So we have 9 crystals with the zinc-blende structure to pick from. Target minimum direct gap: 0.151 eV, tolerance 0.030 eV. Calculations are HSE06+D3(BJ) in VASP, one crystal at a time. The structures weren't relaxed with the same method. That was done beforehand with PBE. We don't have to calculate the mean atomic mass. It's already known for every candidate:

```
candidate,mean atomic mass (u)
InSb,118.3
CuI,95.2
CuCl,49.5
AlAs,51.0
AlSb,74.4
GaP,50.3
BAs,42.9
GaN,41.9
CuBr,71.7
```

Here is a useful trend. Among crystals with the zinc-blende structure, when the mean atomic mass is higher, the minimum direct gap is mostly smaller. Earlier results show this. We follow it.

Let's begin with GaP. We get 2.573 eV. Too high. So next we want a higher mean atomic mass. That's InSb, at 118.3 u. It gives 0.158 eV. That is within the tolerance of the target. So we have found it, after two runs.